This search looks for the biaxial strain in the (001) plane that brings the band gap of Hf2SiGeO8 (I-4) to 5.099 eV, within 0.008 eV, using r2SCAN in GPAW. We can run at 0, +0.5, +1 and +1.5 %, nothing in between.

First run at 0 % gives 5.209 eV. Since the first run was at the end of the range and already came out too high, the search can move in one direction only. +1 % gives 5.103 eV. This is within the tolerance, so the search ends.